Search of crystals that contain sulfur for a specified value of band gap

The aim is to identify which of 8 crystals that contain sulfur has a band gap of 0.480 eV, within 0.100 eV. The band gap is calculated for one candidate at a time, using PBEsol+D3(BJ) in SIESTA. Earlier calculations provide the formation energy for every candidate, as summarised in the following table.

| candidate | formation energy (eV/atom) |
|---|---|
| SnSeS (Cm) | −0.518 |
| GaCuS2 (I-42d) | −0.724 |
| LiCuS (half-Heusler) | −0.829 |
| Hg2SeS (P3m1) | −0.244 |
| CaCdS2O8 (Amm2) | −1.892 |
| GaHgSbS (R3m) | −0.333 |
| Zn6Cd2SeS7 (Cm) | −0.740 |
| Li4SO (P-43m) | −1.414 |

Among crystals that contain sulfur, a higher formation energy has mostly been found together with a smaller band gap in earlier results, and the search is directed accordingly. The first calculation is carried out for LiCuS and yields a band gap of 1.218 eV. Being above the target, this result points to a crystal with a higher formation energy. SnSeS, whose formation energy is −0.518 eV/atom, gives 0.261 eV. From the last two results, a linear estimate indicates a formation energy of approximately −0.589 eV/atom. The next candidate is therefore GaCuS2 (−0.724 eV/atom), with the result 1.200 eV. The search ends without a match. Based on the results so far and the rule that guided the search, the wanted crystal should have a formation energy between −0.724 eV/atom and −0.518 eV/atom, but none of the remaining candidates falls in that interval. After three runs, the closest result was that of SnSeS, at 0.261 eV.